Which of the crystals that contain titanium has the wanted formation energy

Target: a formation energy of -0.6543 eV/atom, within 0.0600 eV/atom. Candidates: 11 crystals that contain titanium. Each is calculated in turn with PBEsol in VASP. Earlier calculations give the volume per atom of each candidate:

| candidate | structure | volume per atom (Å³) |
|---|---|---|
| Ti2VN3 | I4/mmm | 9.03 |
| TiAlCuIr | F-43m | 13.76 |
| Ti2NbN3 | C2/m | 9.71 |
| Ti3Zn2W | P4/mmm | 15.28 |
| TiTaAl3Ni3 | R3m | 13.45 |
| TiAl3Cu | P3m1 | 16.25 |
| TiMo2Si6 | C222 | 13.41 |
| TiNbGe2 | R-3m | 17.16 |
| ZrTi2Pb3O9 | P4mm | 13.12 |
| HfTiNb2C4 | R3m | 11.03 |
| TiTaNb2 | P4mm | 17.21 |

In earlier results for crystals that contain titanium, volume per atom and formation energy mostly rise together. A candidate with a larger volume per atom is therefore expected to have a higher formation energy.

The search starts with TiTaAl3Ni3, which gives -0.4283 eV/atom. The last result is too high. A smaller volume per atom points to ZrTi2Pb3O9 (13.12 Å³), which gives -2.4558 eV/atom. Below the target. TiMo2Si6 has a larger volume per atom, 13.41 Å³, and gives -0.6123 eV/atom. This is the crystal that was looked for, so the search ends.